## The formation energy of crystals that contain bismuth: looking for a target value

Which of 15 crystals that contain bismuth has a formation energy of −0.70 eV/atom, within 0.09 eV/atom? To find out, the formation energy was calculated for one candidate after another with PBEsol in GPAW. Values of the volume per atom from earlier calculations are available for all the candidates and are listed in the table.

| candidate | volume per atom (Å³) |
|---|---|
| CsRb3Ag2Bi2F12 (P-4m2) | 19.78 |
| FeNiBi2O6 (R3) | 11.36 |
| BaBiO3 (C2/m) | 16.42 |
| HgGeBi2 (P3m1) | 34.87 |
| Ni3Si5Bi (P3m1) | 15.11 |
| AlHgBiTe4 (I-4) | 34.12 |
| Mg4Ag4Bi3Sb (P-43m) | 23.80 |
| ZnPbBi2 (P4/mmm) | 26.77 |
| Cs2HgBiF6 (Fm-3m) | 21.91 |
| Zr2Co2BiSb (R3m) | 18.70 |
| BaNi2Bi2O8 (R-3) | 16.02 |
| Na2BiSbO6 (R3) | 12.41 |
| CaPbBi2 (P4/mmm) | 29.50 |
| TlBiCl4 (Cmmm) | 34.14 |
| ScFeBi2O6 (R3) | 12.96 |

Previous results indicate that, for crystals that contain bismuth, those with a larger volume per atom tend to have a higher formation energy as well. I used this to select the candidates.

First, Mg4Ag4Bi3Sb was calculated, and the result is −0.18 eV/atom.

The value is above the target, so the next candidate has a smaller volume per atom. This is Zr2Co2BiSb (18.70 Å³), which gives −0.68 eV/atom.

This is close enough to −0.70 eV/atom to meet the tolerance, so this crystal is the one that was wanted.